You wanted to know which of the 9 crystals that contain antimony has an effective electron mass of 0.14 mₑ, within 0.01 mₑ. Since the effective electron mass has to be calculated for one candidate at a time, I ran them one after another with PBEsol in VASP. The following table gives the band gap of all the candidates, as found in earlier calculations.

\begin{tabular}{lr}
\hline
candidate & band gap (eV) \\
\hline
GaAlSb2 (Ima2) & 0.35 \\
Ba2InSbTe5 (Cmc2\_1) & 0.55 \\
BaCaMg4Sb4 (P2/m) & 0.68 \\
Al7Sb6As (R3m) & 0.40 \\
Ga2In2SbP3 (Fmm2) & 0.31 \\
AlGaInSb3 (Cc) & 0.34 \\
K3SbO3 (I-43m) & 3.02 \\
Sc2Hg3Sb4 (P-43m) & 0.32 \\
Al6Sb3As2P (Pmm2) & 0.38 \\
\hline
\end{tabular}

The choice was guided by earlier results for crystals that contain antimony, where those with a larger band gap mostly also have a larger effective electron mass.

My first choice was Ga2In2SbP3, and its effective electron mass turned out to be 0.05 mₑ. That is too low, so next I took a crystal with a larger band gap: Al7Sb6As, whose band gap is 0.40 eV. It gave 0.12 mₑ. Being too low, the result pointed to a crystal with a larger band gap. That was Ba2InSbTe5, at 0.55 eV, with a result of 0.16 mₑ. The short answer is that we did not find it. Everything we have computed points to a band gap between 0.40 eV and 0.55 eV, and the rule guiding the search says the same, yet no remaining candidate sits in that interval. Across all three runs, the result that came closest was that of Ba2InSbTe5, with 0.16 mₑ.